Of 9 crystals of space group P4/nmm, one is sought whose effective electron mass comes to 0.30 mₑ, within 0.01 mₑ. Each candidate is calculated in turn with LDA in SIESTA.

The following table lists the band gap for every candidate, taken from earlier calculations.

| candidate | band gap (eV) |
|---|---|
| SnPbO2 | 0.3 |
| KLiTe | 2.6 |
| RbLiS | 3.0 |
| SrBrF | 5.2 |
| NaLiS | 3.2 |
| SrCdSbF | 0.8 |
| KLiS | 3.3 |
| NaLiTe | 2.3 |
| PbClF | 3.2 |

Among crystals of space group P4/nmm, a larger band gap has mostly gone with a larger effective electron mass in earlier results, and the search uses this as a guide.

First comes KLiS. Its effective electron mass is 0.33 mₑ. The result is too high. A crystal with a smaller band gap follows, RbLiS at 3.0 eV, and gives 0.31 mₑ. The result lies within the tolerance, so this crystal is the one sought. The search took two runs.